Which of 12 crystals of space group C2/m has an effective hole mass of 0.726 mₑ, within 0.100 mₑ? The candidates are calculated one by one with PBEsol in VASP. Earlier calculations provide the band gap for each candidate, as given in the following table.

```
candidate	band gap (eV)
La2LuAlO6	3.770
Y3Ga4N7	1.574
Sc2AlGaN4	1.031
HfSiGe4N8	0.983
Ba2GeSnF12	5.245
SrCaMg4Sb4	0.775
RbK5Cl6	5.042
Mg3Te2Se	0.442
BaYbMg4Bi4	0.345
ZnGe2O3	1.917
GeSn3O8	0.877
LuYSi2O7	4.699
```

In earlier results for crystals of space group C2/m, the band gap and the effective hole mass mostly rise together: a larger band gap goes with a larger effective hole mass. This is used to select candidates.

The first candidate is Y3Ga4N7, whose effective hole mass comes out as 0.566 mₑ.

Since the value is too low, a candidate with a larger band gap follows, namely La2LuAlO6 with 3.770 eV. The calculation gives 1.357 mₑ.

A straight line through the last two results puts the target at a band gap of about 2.018 eV. Of the remaining candidates, ZnGe2O3 comes nearest (1.917 eV), and it gives 1.188 mₑ.

After three runs, no crystal satisfying the criterion has been found. The results obtained and the rule that directed the search indicate a band gap in the range from 1.574 eV to 1.917 eV for the wanted crystal. No candidate that has not yet been tried lies in this range. The nearest value recorded is 0.566 mₑ, for Y3Ga4N7.